I searched 16 crystals of space group Cmmm for a density of states near the Fermi level of 0.77 states/eV per atom within 0.04 states/eV per atom. The density of states near the Fermi level of each candidate was computed individually with PBE in Elk. The structures used here had previously been relaxed with PBEsol.

The search draws on the known mean atomic mass of each candidate, given in this table.

```
candidate,mean atomic mass (u)
TiW,116
AlCu,45
Ti2TaMo3,94
CuIr,128
CuRu,82
AlW,105
WSi,106
AlIn,71
GaIn3,104
ZrSi,60
AlTl,116
VRe3,152
ZnAl,46
AlGe,50
Cr3Mo,63
ZrNb,92
```

In earlier results for crystals of space group Cmmm, those with a higher mean atomic mass mostly had a higher density of states near the Fermi level. I relied on this when choosing the next candidate.

1. A first calculation for CuRu gave 1.29 states/eV per atom.
2. This is too high, so I turned to a crystal with a lower mean atomic mass: AlCu, whose mean atomic mass is 45 u. It gave 0.26 states/eV per atom.
3. I estimated the required mean atomic mass at about 63 u with a straight line through the last two points. Cr3Mo, at 63 u, was the closest match left and gave 0.75 states/eV per atom.

This crystal is the one that was sought, and the search ended after three runs.